## Screening crystals that contain lithium for a given volume per atom

Which of 16 crystals that contain lithium has a volume per atom of 19.8 Å³, within 0.4 Å³? The volume per atom is calculated with MACE-MPA-0 in MACE 0.3.16, one candidate at a time. The mean atomic mass of every candidate is already known and is listed below.

\begin{tabular}{lr}
\hline
candidate & mean atomic mass (u) \\
\hline
CaLiInF6 (P-31c) & 31 \\
RbLiTaNbO6 (R3m) & 46 \\
LiPt7 (Fm-3m) & 172 \\
Li2MnCoAs2 (P-4m2) & 46 \\
RbLi2I3 (Immm) & 80 \\
LiTaO3 (Cmcm) & 47 \\
LiZn3B (P6/mmm) & 43 \\
LiCrF4 (I4\_1/amd) & 22 \\
Li2SnPb (P4/mmm) & 85 \\
CaLi4MgSn2 (R-3m) & 41 \\
LiBiS2 (P4/mmm) & 70 \\
Li2MoSnO6 (R3) & 32 \\
LiLa2RuO6 (P2\_1/c) & 48 \\
LiTaO3 (Fd-3m) & 47 \\
NaLi2S3 (Amm2) & 22 \\
LiSbS2 (I4\_1/amd) & 48 \\
\hline
\end{tabular}

For crystals that contain lithium, earlier results link a higher mean atomic mass to a larger volume per atom in most cases. Candidates are chosen with this in mind. The calculation for Li2SnPb comes first and yields 21.8 Å³. The result exceeds the target. Next comes LiBiS2, whose mean atomic mass is lower at 70 u. Result: 22.0 Å³. The result for LiBiS2 runs against the expected trend. The mean atomic mass does not fully determine the outcome. Further candidates follow. Since the value is above the target, the search moves to a lower mean atomic mass. LiSbS2, at 48 u, yields 20.4 Å³. By a linear estimate, the target corresponds to a mean atomic mass of about 40 u. Among the remaining crystals, CaLi4MgSn2 at 41 u is closest. It gives 20.0 Å³. This matches 19.8 Å³ within the tolerance. The search ends here.